**Finding the pressure that gives MgTe (P4_2/mnm) the wanted density**

The question for MgTe (P4_2/mnm) is at which pressure its density reaches 3.673 g/cm³, within 0.008 g/cm³. I am answering it with PBEsol calculations in VASP. My runs are restricted to 0, 0.5, 1 and 1.5 GPa.

At 0 GPa I get 3.617 g/cm³. The value so far was too low. Since pressure raises the density, I moved to 1 GPa, on the side this points to, and obtained 3.730 g/cm³. A straight line through the last two runs reaches the target at about 0.50 GPa. The nearest available setting is 0.5 GPa, which gives 3.674 g/cm³. That is close enough to the target of 3.673 g/cm³, and the search ends here.